AlGaO3 (Pmn2_1): biaxial strain in the (001) plane required for a target volume per atom

The aim is the biaxial strain in the (001) plane that brings the volume per atom of AlGaO3 (Pmn2_1) to 14.49 Å³, within 0.03 Å³. Calculations with PBEsol in VASP answer this. Calculations are available only at -1, -0.5, 0, +0.5 and +1 %.

At 0 %, the first run yields 14.21 Å³. As stretching a crystal usually gives it more volume and the result so far is too low, the search moves to +0.5 %, giving 14.35 Å³. A linear estimate from the last two runs puts the target at about +1.00 %. The nearest setting available is +1 %, which gives 14.48 Å³. The result matches the target of 14.49 Å³ within tolerance, and no further runs are needed.